Tuning the basal-plane Drude plasma energy of IrSn (NiAs type) by biaxial strain in the (0001) plane

For IrSn (NiAs type), the biaxial strain in the (0001) plane is varied until the basal-plane Drude plasma energy is within 0.02 eV of 7.00 eV. The runs use PBEsol in VASP. Results can be obtained for -1.6, -0.8, 0, +0.8 and +1.6 %, and for no setting in between or beyond.

Starting at 0 %, the result is 6.83 eV. A second run at -1.6 % is needed to establish the direction, since the first value is too low. It gives 7.01 eV. This meets the target within the tolerance. The search ends after two runs.